**Identifying a crystal with a chosen band gap among crystals of space group Cmce that contain oxygen**

Using PBEsol in GPAW, we calculate the band gap of 8 crystals of space group Cmce that contain oxygen in sequence until one reaches 0.56 eV within 0.10 eV. For all candidates, the mean atomic mass is available beforehand:

| candidate | mean atomic mass (u) |
|---|---|
| InAg3O2 | 78.4 |
| WBi2O6 | 77.5 |
| YTeO | 77.5 |
| LaSO | 62.3 |
| MgHfO3 | 50.2 |
| SiO2 | 20.0 |
| Bi2TeO6 | 71.3 |
| Y2WO6 | 50.8 |

Prior data on crystals of space group Cmce that contain oxygen link a higher mean atomic mass with a smaller band gap in most cases. This relation directs the search.

1. Starting with Bi2TeO6, we obtain a band gap of 1.31 eV.
2. The value is too high. Next comes WBi2O6, with a higher mean atomic mass of 77.5 u, giving 0.60 eV.

The search ends with WBi2O6, whose result of 0.60 eV matches 0.56 eV after two runs.